Here's a search for the biaxial strain in its plane at which GaTe (single layer) has a mean nearest-neighbour distance of 2.542 Å (tolerance 0.001 Å). All runs are LDA, done in CP2K 2026.2. We can only run at 0, +0.8, +1.6 and +2.4 %, which means the closest match among those is the best we can report.

At 0 %, the first calculation comes out at 2.525 Å. As the value is too low and stretching a crystal usually moves its atoms apart, the search shifts to +0.8 %. That run gave 2.530 Å.

The linear estimate from the last two runs is about +2.72 %. I used the nearest available setting, +2.4 %, and got 2.542 Å. Good enough, as it's inside the tolerance, and the search ends there.